### Searching crystals of space group Cm for a target density

I looked for a crystal among 16 crystals of space group Cm with a density of 4.583 g/cm³, give or take 0.200 g/cm³. Each candidate was calculated in turn with PBEsol in GPAW 26.7.0.

This table gives the mean atomic mass of each candidate, known before the search.

| candidate | mean atomic mass (u) |
|---|---|
| Cu4I3Cl | 83.8 |
| GeSnPb5C5 | 107.3 |
| TaAl7CuMo2 | 56.8 |
| YSc3AlN5 | 32.1 |
| CoNiPbS4 | 64.7 |
| Sc2TiSiO7 | 25.3 |
| BiSbTe2Se | 133.0 |
| GeSnTeSe | 99.5 |
| MgZn2CdSe3S | 67.1 |
| Co2WGeO7 | 44.2 |
| Al2CoNi | 42.9 |
| AlGaIn8As10 | 88.2 |
| TaAl2SbO8 | 40.4 |
| BeCd4Te3Se2 | 99.9 |
| Al3InB2N6 | 25.1 |
| Al5InAs2P4 | 43.6 |

I chose the next candidate using a trend from earlier results for crystals of space group Cm: where the mean atomic mass is higher, the density is mostly higher as well. The search starts at CoNiPbS4, whose density is 5.752 g/cm³. That is too high, so next is a crystal with a lower mean atomic mass: TaAl2SbO8, with 40.4 u. It gives 5.655 g/cm³. Since the result is above the target, I picked Al3InB2N6, with a lower mean atomic mass of 25.1 u. Its result is 3.570 g/cm³. Drawing a straight line through the last two results points to a mean atomic mass near 32.5 u. I ran YSc3AlN5, with 32.1 u, and got 4.720 g/cm³. That matches the target of 4.583 g/cm³ within the tolerance, so this crystal is the one, found after four runs.